Using PBEsol in the unnamed plane-wave code, candidates from 13 crystals of space group I4_1/amd that contain oxygen are calculated one after the other until one has a maximum zone-centre phonon frequency without LO shift within 20.00 cm⁻¹ of 883.10 cm⁻¹. Previous calculations give these volumes per atom for the candidates.

| candidate | volume per atom (Å³) |
|---|---|
| ThO2 | 19.409 |
| SrAg2O2 | 16.330 |
| ScVO4 | 11.598 |
| ZrO2 | 14.192 |
| HfSiO4 | 10.770 |
| LaVO4 | 14.931 |
| TaInO4 | 12.181 |
| CaAg2O2 | 15.090 |
| SnO2 | 13.743 |
| ZrSiO4 | 10.901 |
| BaAg2O2 | 18.004 |
| TiO2 | 11.312 |
| Li2ZnO4 | 9.640 |

Among crystals of space group I4_1/amd that contain oxygen, a larger volume per atom has mostly gone with a lower maximum zone-centre phonon frequency without LO shift in earlier results, so the choice is made with that in mind.

For ZrSiO4, the first candidate, the calculated maximum zone-centre phonon frequency without LO shift is 994.07 cm⁻¹.

Above target, so the next pick is TaInO4, whose volume per atom, 12.181 Å³, is larger. Result: 872.75 cm⁻¹.

That matches the target within tolerance, and the search ends with this crystal.